# Finding the strain along [0001] under uniaxial stress that gives Zn5CdS6 (R3m) the wanted mean nearest-neighbour distance

To find out which strain along [0001] under uniaxial stress brought the mean nearest-neighbour distance of Zn5CdS6 (R3m) to 2.3474 Å (within 0.0010 Å), I did a series of calculations in LAMMPS with Stillinger-Weber. Only the settings -1, 0, +1 and +2 % were available for runs, so I could not check anything in between.

My first run was at +1 %. It gave 2.3549 Å.

With the result too high, I used the fact that stretching a crystal usually moves its atoms apart to pick the side of the next step. -1 % gave 2.3412 Å.

The last two runs, joined by a straight line, pointed to about -0.1 %. The closest setting I could use was 0 %, and it gave 2.3474 Å.

With that run inside the tolerance, the search was complete after three runs.

Below is the full list of runs, in the same order as they were made.

\begin{tabular}{lr}
\hline
strain (\%) & mean nearest-neighbour distance (Å) \\
\hline
1 & 2.3549 \\
-1 & 2.3412 \\
0 & 2.3474 \\
\hline
\end{tabular}